**Finding a crystal of the desired band gap among crystals that contain bromine**

In this section, 11 crystals that contain bromine were searched for one with a band gap of 3.282 eV to within 0.200 eV. The runs were made one after another with PBE in VASP 6.6.1.

Values of the formation energy, known for each candidate from earlier work, are given in the table below.

| candidate | structure | formation energy (eV/atom) |
|---|---|---|
| ZrBrCl | P4/nmm | −0.852 |
| Cs2SeBr6 | Fm-3m | −1.066 |
| Cs2InAgBr6 | Fm-3m | −1.245 |
| LaYBr3Cl3 | P-6 | −2.176 |
| Zn3Ge3P4Br4 | Imm2 | −0.121 |
| RbKIBr | P4/mmm | −1.703 |
| K2TeBr6 | Fm-3m | −1.109 |
| LaYBr6 | P-6 | −2.018 |
| Al2GaBr9 | P-3m1 | −0.743 |
| Cs2Ba2Br3Cl3 | P-4m2 | −2.181 |
| K3BrCl2 | P-6m2 | −1.892 |

In choosing among the candidates, use was made of earlier results for crystals that contain bromine: those with a higher formation energy had mostly shown a smaller band gap.

1. The first candidate was Cs2InAgBr6, whose band gap came out at 0.213 eV.
2. The result fell short of the target, and a candidate with a lower formation energy was chosen, Cs2Ba2Br3Cl3 at −2.181 eV/atom. This gave 4.104 eV.
3. A linear estimate from the last two results placed the target near a formation energy of −1.983 eV/atom. The closest remaining candidate was LaYBr6, with −2.018 eV/atom, which gave 3.111 eV.

This crystal was therefore the one sought, and the search ended after three runs.